We search 9 crystals of space group C2/m for a formation energy of −1.94 eV/atom, with a tolerance of 0.07 eV/atom, calculating one candidate at a time with r2SCAN in VASP.

Earlier calculations have already provided the mean nearest-neighbour distance for all the candidates, which are listed here.

| candidate | mean nearest-neighbour distance (Å) |
|---|---|
| NaLiPd6 | 2.71 |
| ZrHfTi4N6 | 2.14 |
| Ta6WB7 | 2.27 |
| Cd4PbS5 | 2.72 |
| NaAu3S2 | 2.41 |
| ZrTi2MoC4 | 2.18 |
| AlCuIr | 2.50 |
| Li2CO3 | 1.54 |
| TaNb5C2N4 | 2.18 |

Earlier results for crystals of space group C2/m show that those with a larger mean nearest-neighbour distance mostly have a higher formation energy, and we use this to guide the choice.

First, AlCuIr is calculated, giving a formation energy of −0.42 eV/atom.

To bring the value down, we pick a crystal with a smaller mean nearest-neighbour distance: Li2CO3, at 1.54 Å. This gives −1.95 eV/atom.

That matches the target of −1.94 eV/atom within the tolerance, and the search is complete after two runs.